**Finding the pressure that gives GaCdCuO3 (P3m1) the lattice parameter c I want**

The aim is to locate the pressure for which the lattice parameter c of GaCdCuO3 (P3m1) comes to 8.0610 Å within 0.0100 Å, using PBEsol in Quantum ESPRESSO. Keep in mind that the available settings are limited to 0, 4, 8 and 12 GPa.

The search begins at 0 GPa, which gives 8.1933 Å.
The value so far is too high, and since pressure usually shortens the lattice parameters, the next setting to try is 8 GPa, which gives 8.0547 Å.
That falls within the tolerance, so no further runs are needed.
Between the runs, an interpolation puts the exact value of 8.0610 Å at roughly 7.64 GPa.